# Crystals of two elements: selection by minimum direct gap

Candidates are drawn from 8 crystals of two elements, and for each in turn the minimum direct gap is calculated with B1WC in VASP. The aim is a value of 2.960 eV, within 0.050 eV. Structural relaxation had been carried out earlier with r2SCAN+D3(BJ). The mean atomic mass of each candidate is already known and is listed below.

| candidate | structure | mean atomic mass (u) |
|---|---|---|
| InSe | C2/m | 96.9 |
| MgTe | R-3m | 76.0 |
| RuO4 | C2/c | 33.0 |
| ZnTe | R-3m | 96.5 |
| SiSe2 | CdI2 type | 62.0 |
| SiS2 | CdI2 type | 30.7 |
| InSe | R3m | 96.9 |
| AuCl3 | P2_1/c | 75.8 |

The choice is guided by earlier results for crystals of two elements, in which a higher mean atomic mass is mostly accompanied by a smaller minimum direct gap. The search begins with SiSe2, which gives 1.970 eV. The result falls short of the target. The next candidate is therefore SiS2, whose mean atomic mass is lower at 30.7 u, and it yields 2.923 eV. This crystal meets the target within the tolerance and is the one sought, found after two runs.